## Transverse strain of YAl2N3 (Cmc2_1) as a function of strain along [010] under uniaxial stress

For YAl2N3 (Cmc2_1), the strain along [010] under uniaxial stress is sought that gives a transverse strain of 0.4 %, with a tolerance of 0.1 %. All runs use SevenNet-0+D3(BJ) in SevenNet 0.13.0. No setting other than -2, -1, +1 and +2 % can be used in the runs.

At −2 % the first result is 0.7 %. The current result is too high. It is known that a crystal that is stretched in one direction usually shrinks across it, so the search moves to −1 %, where the value is 0.4 %. The result agrees with the target of 0.4 % to within the tolerance, so the search is complete after two runs.